Calculations with MEAM in LAMMPS are used to find the biaxial strain in the (010) plane at which MnFe2 (Fmmm) has a volume per atom of 12.00 Å³. A deviation of up to 0.02 Å³ is accepted. The available settings are -1.6, -0.8, 0 and +0.8 %, and no others can be run.

The first run, at 0 %, gives 11.89 Å³. The current result is too low, and stretching a crystal usually gives it more volume. The search therefore continues with +0.8 %, which gives 12.01 Å³.

This is within the tolerance. The search is complete. An interpolation between the runs puts exactly 12.00 Å³ at about +0.733 %.